Among 11 crystals of space group R-3m, we look for one with a transverse speed of sound of 5.0 km/s, within 0.1 km/s. Each candidate is calculated in turn, using PET-OMAD-S in UPET 0.3.1.

The table below gives the known mean atomic mass of each candidate.

| candidate | mean atomic mass (u) |
|---|---|
| Nb2V2WC5 | 53.16 |
| AuPd4 | 124.53 |
| Sr2InTlCd4 | 118.01 |
| NaAg4Sb2 | 99.71 |
| TiAlC2 | 24.72 |
| Zn5Ga3 | 67.01 |
| NbPt | 143.99 |
| Lu2HfB6 | 65.92 |
| LiGaO2 | 27.17 |
| TiB12C2 | 13.44 |
| CuRhO2 | 49.61 |

Earlier results for crystals of space group R-3m show that those with a higher mean atomic mass mostly have a lower transverse speed of sound. This guides the choice of the next candidate.

Our first choice is Nb2V2WC5. Its transverse speed of sound is 4.1 km/s. To bring the value up, we pick LiGaO2, whose mean atomic mass of 27.17 u is lower. This yields 3.8 km/s. The result for LiGaO2 runs against the guide and away from the target, which shows that the mean atomic mass alone does not settle the matter. The search continues. To bring the value up, we pick TiB12C2, whose mean atomic mass of 13.44 u is lower. This yields 7.4 km/s. From a straight line through the last two results, the target should lie at a mean atomic mass of about 22.59 u. Among the remaining crystals, TiAlC2 is closest with 24.72 u. Its result is 5.0 km/s. Since the result lies within the tolerance, this is the crystal sought and no further candidates need checking.